Crystals of space group R3m with a given Fermi velocity

Which of 14 crystals of space group R3m has a Fermi velocity of 10.272 ×10⁵ m/s, within 0.300 ×10⁵ m/s? The Fermi velocity is calculated with r2SCAN in GPAW 26.7.0, one candidate at a time. All crystal structures are those relaxed with PBEsol before the present runs.

Known values of mean atomic mass for all candidates:

| candidate | mean atomic mass (u) |
|---|---|
| NiCuTeSe | 82 |
| Cd2BiCl | 117 |
| HfTaCN | 96 |
| TaNbCN | 75 |
| HfCrSiC | 68 |
| InAgAu | 140 |
| TiCrSiC | 35 |
| WSiC2 | 59 |
| TaSiC2 | 58 |
| KTiPI | 61 |
| KTiPBr | 49 |
| VMoC | 53 |
| AgInTe2 | 119 |
| MoSiC2 | 37 |

Within crystals of space group R3m, earlier data link a higher mean atomic mass with a higher Fermi velocity in most cases. This guides the choice, and the rule is not applied beyond crystals of space group R3m.

Starting with MoSiC2, the calculated Fermi velocity is 3.167 ×10⁵ m/s.

The result falls short of the target. Next is Cd2BiCl, whose mean atomic mass is higher at 117 u, and it gives 3.863 ×10⁵ m/s.

The next candidate, InAgAu, has a higher mean atomic mass of 140 u and gives 10.386 ×10⁵ m/s.

The value lies within the tolerance, so this crystal is the answer to the search.